## Picking one of the indium-doped crystals by its change in volume per atom

We go through 11 indium-doped crystals one at a time, computing the change in volume per atom with rev-vdW-DF2 in CP2K 2026.2, until one lands within 0.1 % of −0.8 %.

The table lists the distance to the site's neighbours of every candidate, taken from earlier calculations.

```
candidate   crystal structure                                                              defect  mean distance to neighbours (Å)
Cd2TeS                   P3m1  In-doped, +3% biaxial strain in the (0001) plane, cell of 36 atoms                           2.7587
SiGe                      R3m                                          In-doped, cell of 30 atoms                           2.5775
Pb2Bi2Te5               P-3m1                                          In-doped, cell of 36 atoms                           2.9414
PtSeS                   P-3m1                                          In-doped, cell of 24 atoms                           2.6670
Ge                   P6_3/mmc                                          In-doped, cell of 32 atoms                           2.6040
LiSn2SbO6                  R3                                          In-doped, cell of 30 atoms                           2.2304
HfSnSe4                 P-3m1                                          In-doped, cell of 24 atoms                           2.7880
SiGe2Sn                   R3m                                          In-doped, cell of 28 atoms                           2.6192
MoS2                      R3m                                          In-doped, cell of 36 atoms                           2.5963
Ge3SnTe3Se                 Pm                                          In-doped, cell of 32 atoms                           3.1420
LaIrGe3                  I4mm                                          In-doped, cell of 25 atoms                           2.5995
```

For indium-doped crystals, earlier results link a larger distance to the site's neighbours to a smaller change in volume per atom in most cases. That guides which candidate comes next. First candidate: In-doped MoS2. Its change in volume per atom comes out at 2.2 %. Above target, so a larger distance to the site's neighbours is next: In-doped Ge3SnTe3Se (3.1420 Å) gives −0.8 %. This crystal fits −0.8 %, so the search closes after two runs.